# Search for the biaxial strain in the (001) plane at which YCrO4 (I4_1/a) reaches a target density

At which biaxial strain in the (001) plane does the density of YCrO4 (I4_1/a) reach 4.745 g/cm³, within 0.010 g/cm³? Calculations with PBE in Quantum ESPRESSO 7.5 answer this. Runs are possible only at the following settings: -2, -1, 0, +1 and +2 %.

At +2 % the result is 4.629 g/cm³. The value so far is too low. Since stretching a crystal usually lowers its density, the next run uses 0 %, which gives 4.724 g/cm³. Right direction, too short a step. The next run, at -2 %, gives 4.821 g/cm³. The target is enclosed by the runs at -2 % and 0 %. The run at -1 % yields 4.773 g/cm³. The search ends without a match. The results for -1 % and 0 %, which are neighbours, bracket 4.745 g/cm³, yet both fall outside the tolerance. The closest is 0 % at 4.724 g/cm³, and linear interpolation puts the target near -0.4 %.